Determination of the biaxial strain in the (001) plane at which Mn2SiGe (P2_1) attains a given in-plane stress

At what biaxial strain in the (001) plane does the in-plane stress of Mn2SiGe (P2_1) come to 6.043 GPa? A result within 0.700 GPa is accepted, and each run is made with PBEsol in the unnamed plane-wave code. It is assumed that runs are possible at -1.6, -0.8, +0.8 and +1.6 % and at no other settings.

The search is begun at -0.8 %, where -3.579 GPa is found. The next setting is fixed by the observation that more stretching needs more tensile stress. As the present value is too low, the run is made at +0.8 %. It gives 3.347 GPa.

Drawing a straight line through the two most recent results places the target at about +1.42 %. The calculation is carried out at +1.6 %, the setting closest to this, giving 6.429 GPa. Since this lies within the tolerance, no further run is needed.